## Choosing among crystals of space group Fm-3m by Young's modulus

Using the unnamed code with PBEsol, we calculate the Young's modulus of 9 crystals of space group Fm-3m, one at a time, looking for a value of 297.9 GPa within 10.0 GPa.

The table below lists the mean nearest-neighbour distance of every candidate, taken from earlier calculations.

```
candidate  mean nearest-neighbour distance (Å)
Li6CdBr8                                2.7289
Ca6PbBiN2                               2.6266
Ca6BiSbN2                               2.6115
LiPt7                                   2.7406
HfZn3                                   2.7181
Ba2TiPbO6                               2.1688
BaSrTi2O6                               2.1290
Cs2WI6                                  3.0051
Sr2TiGeO6                               2.0662
```

Among crystals of space group Fm-3m, a larger mean nearest-neighbour distance has mostly gone with a lower Young's modulus in earlier results. This helps us decide which candidate to try.

We start with Cs2WI6. Its Young's modulus is calculated to be 16.9 GPa. Too low. A smaller mean nearest-neighbour distance should help, so BaSrTi2O6 is next, with a mean nearest-neighbour distance of 2.1290 Å. It gives 290.2 GPa. This is the crystal we were looking for, so the search stops here.